The question is at which share of Se replaced by S the formation energy of ZnCd3Se4 (Pmm2) comes to −0.6766 eV/atom, within 0.0020 eV/atom. It is settled by PBE calculations run in the unnamed plane-wave code. Runs are possible only at 0, 25, 50, 75 and 100 %.

Starting at 25 %: −0.6504 eV/atom. The value is above the target. A single run says nothing about direction, so 0 % is tried as well and gives −0.6414 eV/atom. The last two runs give a linear estimate of about 98 %. Nearest available: 100 %, with −0.6888 eV/atom. Following a straight line through the last two runs, about 74 % should hit the target. At 75 %, the nearest setting available, the result is −0.6755 eV/atom. Target reached within the tolerance after four runs, so no further runs are needed.